Screening crystals of three elements for a target minimum direct gap

The question here is which of 11 crystals of three elements has a minimum direct gap of 3.635 eV, within 0.100 eV. The minimum direct gap is calculated one candidate at a time with r2SCAN+D3(BJ) in VASP 6.6.1. Before these calculations, all structures were relaxed with PBEsol.

Each candidate's mean atomic mass, which is known beforehand, is given below.

| candidate | structure | mean atomic mass (u) |
|---|---|---|
| Ge2SiN4 | P2_1/m | 32.77 |
| CsInSe3 | P2_1/c | 96.93 |
| In2Si2O7 | C2/m | 36.16 |
| CsGeBr3 | R3m | 89.05 |
| GaInN2 | P-4m2 | 53.14 |
| ZnN2O6 | Pa-3 | 21.04 |
| Zn2AsI | R3m | 83.15 |
| GaIn2N3 | Cmcm | 56.90 |
| Ba2SnO4 | I4/mmm | 65.34 |
| Sn5PbC6 | P3m1 | 72.73 |
| Mg5ZnO6 | P-3m1 | 23.57 |

Since earlier results for crystals of three elements show that a higher mean atomic mass mostly goes with a smaller minimum direct gap, the mean atomic mass serves as a guide in this search. A first calculation, for GaIn2N3, yields 0.575 eV. This is too low, so a crystal with a lower mean atomic mass is next: ZnN2O6, whose mean atomic mass is 21.04 u. It gives 3.889 eV. A straight line through the last two results places the target at a mean atomic mass of about 23.79 u. The closest remaining candidate is Mg5ZnO6 (23.57 u), which gives 4.246 eV. Against expectation, the result for Mg5ZnO6 is further off. The mean atomic mass is only a rough guide, and the search proceeds. Since the value is too high, the next candidate is In2Si2O7, with a higher mean atomic mass of 36.16 u. Its result is 3.570 eV. It matches the target of 3.635 eV within the tolerance, and the search stops after four runs.